The question is which biaxial strain in the (0001) plane brings the in-plane stress of Li3N (P6/mmm) to −2.27 GPa, within 0.40 GPa. Each run uses PET-OMat-S in UPET 0.3.1. Only the settings -2.4, -1.2, +1.2 and +2.4 % are available for runs.

Starting at −2.4 % gives −4.37 GPa. Because more stretching needs more tensile stress, a value that is too low points to +1.2 %. That setting gives 1.78 GPa.

A linear estimate from the last two runs puts the target near −1.2 %. The closest setting, −1.2 %, yields −2.07 GPa. That is close enough to −2.27 GPa, within tolerance, so no further run is made.